We searched among 12 films that contain arsenic for one with an ionisation energy of 4.898 eV, within 0.040 eV, calculating the ionisation energy of one candidate at a time with r2SCAN in VASP. All crystal structures had been relaxed beforehand with PBEsol. Before the search, we gathered the band gap of each candidate from earlier calculations:

```
candidate          crystal structure                     film  band gap (eV)
In5SbAs4(100)                  I-4m2                    6.6 Å           0.41
In3Sb2As(10-10)                    –  12 Å, As at the surface           0.82
GaInAsP(11-20)                  P3m1                    8.1 Å           1.78
B2SbAs(11-20)                    R3m                    3.5 Å           1.29
GaIn2As3(010)                     Cc                    6.3 Å           0.53
AlIn2Sb2As(010)                 Imm2                   19.9 Å           0.77
Al4AsP3(11-20)                   R3m                    9.8 Å           1.19
Al4InAs2P3(100)                 Imm2                    6.0 Å           0.49
AlGa3As2P2(11-20)                R3m                    7.9 Å           1.39
Rh4BiAs3Te4(001)                   –  12 Å, Bi at the surface           0.18
Al2AsP(11-20)                    R3m                    9.9 Å           1.15
GaInSbAs(11-20)                 P3m1                    6.4 Å           0.55
```

Earlier data on films that contain arsenic showed a larger band gap mostly paired with a higher ionisation energy. The next candidate was chosen with this in mind.

1. The first candidate was Al4InAs2P3(100), whose ionisation energy came out as 5.518 eV.
2. Being too high, the result led to the choice of Rh4BiAs3Te4(001), a crystal with a smaller band gap of 0.18 eV, which yielded 4.562 eV.
3. A straight line through the last two results put the target at a band gap of about 0.29 eV. Of the remaining candidates, In5SbAs4(100) came nearest, at 0.41 eV, and gave 4.882 eV.

The calculation for In5SbAs4(100) gave 4.882 eV, which was within the tolerance, so the search ended there.